### Biaxial strain in its plane and the mean nearest-neighbour distance of MnBr2 (single layer)

The biaxial strain in its plane required for MnBr2 (single layer) to have a mean nearest-neighbour distance of 2.7049 Å, within a tolerance of 0.0007 Å, is found through a series of r2SCAN calculations in the unnamed code. Calculations are available only at the settings 0, +0.5, +1 and +1.5 %.

At 0 %, the initial run gives 2.6949 Å.

The value obtained so far is too low. Since stretching a crystal usually moves its atoms apart, the next run uses +0.5 %, which gives 2.6997 Å.

A straight line through the last two runs reaches the target at about +1.04 %. The nearest available setting is +1 %, which gives 2.7045 Å.

With the result inside the tolerance, the search is complete after three runs.

In the order in which they were performed, the runs are as follows.

| strain (%) | mean nearest-neighbour distance (Å) |
|---|---|
| 0 | 2.6949 |
| 0.5 | 2.6997 |
| 1 | 2.7045 |